**Searching crystals of three elements for a target maximum instantaneous d-shell moment**

Which of 17 crystals of three elements has a maximum instantaneous d-shell moment of 4.8 μB, to within 0.1 μB? Calculations with PBEsol+DMFT in w2dynamics, one candidate at a time, answer this. Structures were not relaxed in these runs but taken from a prior relaxation with HSE06. The calculations assume a paramagnet at 600 K. The table below lists the maximum lasting d-shell moment for each candidate, taken from earlier calculations.

```
candidate,structure,max. lasting moment of a d shell (μB)
Mg4VO5,I4/m,2.92
MnZnF6,Fm-3m,2.97
LiNbO3,R3c,0.00
La2NiS4,I4/mmm,0.54
Zr3TiO8,I-42m,0.00
MnCd3Te4,P-43m,4.83
TiPtGe,half-Heusler,0.03
Mg2NiO3,Immm,1.88
NiWO4,P2/c,1.85
Li3VTe4,P-43m,0.00
TiNiGe,half-Heusler,0.02
ZrNiGe,half-Heusler,0.02
ZrCoO3,R-3,2.88
RhSbSe,P2_13,0.01
Mn3CdTe4,P-43m,4.83
Y2NiO4,I4/mmm,1.80
LiNbSe3,R3c,0.03
```

For crystals of three elements, previous results suggest that the maximum instantaneous d-shell moment is usually larger when the maximum lasting d-shell moment is larger. This steers the search.

1. Starting with NiWO4, the result is 1.9 μB.
2. Too low, then, so we look for a larger maximum lasting d-shell moment and pick Mn3CdTe4 (4.83 μB). The result is 4.8 μB.

That makes this the crystal we were after, and the search is complete.